### Crystal selection by substitution energy among germanium-doped crystals

Objective: identify which of 10 germanium-doped crystals has a substitution energy of 0.83 eV, within 0.05 eV. The substitution energy is calculated for one candidate at a time with PET-OMat-S in UPET.

For each candidate, the distance to the site's neighbours from earlier calculations is as follows.

```
candidate    crystal structure                      defect  mean distance to neighbours (Å)
Al4GaAs5                   R3m  Ge-doped, cell of 30 atoms                           2.4520
LiFeAs                  P4/nmm  Ge-doped, cell of 24 atoms                           2.4070
Y2Si2O7                   C2/m  Ge-doped, cell of 33 atoms                           1.7583
CoNiSi4                 P4/nmm  Ge-doped, cell of 48 atoms                           2.5836
AlB2P3                  Cmc2_1  Ge-doped, cell of 72 atoms                           2.3659
MgCuBi            half-Heusler  Ge-doped, cell of 24 atoms                           2.5821
Sc4Ir7Si6                Im-3m  Ge-doped, cell of 34 atoms                           2.5839
Al3GaSb2As2               Fmm2  Ge-doped, cell of 32 atoms                           2.6186
Ga2InN3                   P3m1  Ge-doped, cell of 36 atoms                           1.9389
AlIn2AsP2                 P3m1  Ge-doped, cell of 24 atoms                           2.5248
```

In earlier results for germanium-doped crystals, crystals with a larger distance to the site's neighbours mostly had a lower substitution energy, and this is used to direct the search.

The first candidate is Ge-doped AlIn2AsP2. Its substitution energy is 1.33 eV. Above target. Selecting a larger distance to the site's neighbours: Ge-doped Al3GaSb2As2, distance to the site's neighbours 2.6186 Å, result 0.84 eV. The value lies within the tolerance around the target of 0.83 eV, so this crystal is the one sought.